Selecting from crystals that contain bismuth by minimum direct gap

Given 11 crystals that contain bismuth, we look for one whose minimum direct gap equals 1.32 eV within 0.20 eV, calculating candidates one by one with r2SCAN+rVV10 in VASP. These calculations start from structures relaxed with r2SCAN. The table lists the known mean atomic mass of every candidate.

```
candidate     structure  mean atomic mass (u)
Cs2AgBiCl6        Fm-3m                 79.54
Cs5Sr2Bi3        I4/mmm                146.67
Al3BiSbAs          P3m1                 81.10
Cs2RbBiCl6        Fm-3m                 77.30
NbBiO4             Cmmm                 60.98
Sr4Bi2O          I4/mmm                112.06
TaPb2BiO6           R-3                 90.03
Ge2BiSbTe5           Cm                123.78
ScGe4Bi3Te10         Pm                124.36
KHf2BiO6           Amm2                 70.11
Bi5Sb3Te12           Pm                147.07
```

Among crystals that contain bismuth, a higher mean atomic mass mostly goes with a smaller minimum direct gap, according to earlier results. The search uses this rule. We begin with Cs2RbBiCl6 and obtain 4.42 eV. The value exceeds the target, so the choice moves to a higher mean atomic mass. Cs5Sr2Bi3 (146.67 u) gives 0.22 eV. Linear estimate from the last two points: a mean atomic mass of about 128.50 u. The closest remaining candidate is ScGe4Bi3Te10, at 124.36 u, which gives 0.52 eV. This is too low, so a crystal with a lower mean atomic mass is tried next: Sr4Bi2O, whose mean atomic mass is 112.06 u. It gives 1.39 eV. The condition is satisfied, and the search is complete after four runs.